The task is to find, among 11 crystals of three elements, one with a minimum direct gap of 2.5 eV, to within 0.1 eV. Each candidate needs its own LDA calculation in Quantum ESPRESSO. The following table shows, for each candidate, the volume per atom that earlier calculations report.

| candidate | volume per atom (Å³) |
|---|---|
| HfTiO4 (P-42_1m) | 11.0 |
| CdPbTe2 (R3m) | 38.3 |
| TiSi5C6 (P3m1) | 10.5 |
| GaAlP2 (P3m1) | 19.8 |
| KNbO3 (P4mm) | 12.4 |
| Ba2SbCl (R-3m) | 36.2 |
| GaAlSb2 (P3m1) | 28.0 |
| Sc5GaN6 (P-62m) | 12.4 |
| SrZrO3 (cubic perovskite) | 13.8 |
| AlBN2 (P3m1) | 8.0 |
| GeSiC2 (P-4m2) | 10.9 |

Earlier results for crystals of three elements show that a larger volume per atom mostly goes with a smaller minimum direct gap. We use this to choose the next candidate. For Ba2SbCl, the first candidate, you obtain 0.7 eV. Since the value falls short of the target, GaAlP2 comes next, with a smaller volume per atom of 19.8 Å³. It gives 1.6 eV. That is too low, so the next candidate has a smaller volume per atom: KNbO3, with 12.4 Å³. It gives 2.4 eV. The value is close enough to 2.5 eV, so this crystal is the answer.